For Al3AsN2 (I-4m2), the mean nearest-neighbour distance is to be brought to 2.0145 Å, within 0.0008 Å, by varying the biaxial strain in the (001) plane. Calculations with PET-OMAD-S in UPET supply the values. No setting other than -1.5, -0.75, 0, +0.75 and +1.5 % is available for a run.

A first calculation at 0 % yields 2.0182 Å. The value so far is too high. Since stretching a crystal usually moves its atoms apart, the next setting is -1.5 %. It gives 2.0105 Å. The last two runs, joined by a straight line, meet the target near -0.72 %. Of the available settings, -0.75 % is closest. It gives 2.0144 Å. The search ends here, after three runs. The result is within the tolerance.